At which pressure does the mean nearest-neighbour distance of TiC (rock salt) come to 2.143 Å, within 0.001 Å? This is determined with r2SCAN in VASP. Calculations are available for 0, 3, 6 and 9 GPa only.

At 0 GPa, the first run yields 2.167 Å.

It is known that pressure usually brings the atoms closer together. As the current value is too high, 6 GPa is run next and gives 2.151 Å.

Linear estimation from the last two results gives about 9.0 GPa. At 9 GPa, the nearest setting available, 2.143 Å is obtained.

This result lies within the tolerance, so no further runs are made.